The task is to pick out, among 12 crystals of three elements, one with a minimum direct gap of 0.66 eV, within 0.06 eV. Each candidate is calculated in turn with revTPSS in VASP 6.6.1. The structures themselves were not optimized in this step but had already been relaxed with rev-vdW-DF2. The mean atomic mass of all candidates is already available and is shown below.

| candidate | mean atomic mass (u) |
|---|---|
| WMoO4 (P-6m2) | 57 |
| GeSn3O4 (Cm) | 62 |
| MgSn2Se3 (P4/nmm) | 83 |
| WMoO6 (Amm2) | 47 |
| CaGeCl4 (P4/nmm) | 42 |
| WMoTe4 (Pmma) | 132 |
| Mg3GeO4 (Cm) | 26 |
| WTeSe (P-6m2) | 130 |
| MgSnO2 (P4mm) | 44 |
| W4Te7Se (P3m1) | 142 |
| AlBN2 (P-6m2) | 16 |
| CrMoO6 (P2_1/m) | 30 |

Earlier results for crystals of three elements offer a useful guide: among them, a higher mean atomic mass mostly goes with a smaller minimum direct gap. That pattern shapes the choice of which candidate to try.

The first candidate is AlBN2, and its minimum direct gap comes out at 1.98 eV. Since the value is above the target, the search moves to a crystal with a higher mean atomic mass, namely MgSn2Se3 (83 u), which gives 0.66 eV. That is within the tolerance, so this crystal is the one the search was looking for, found after two runs.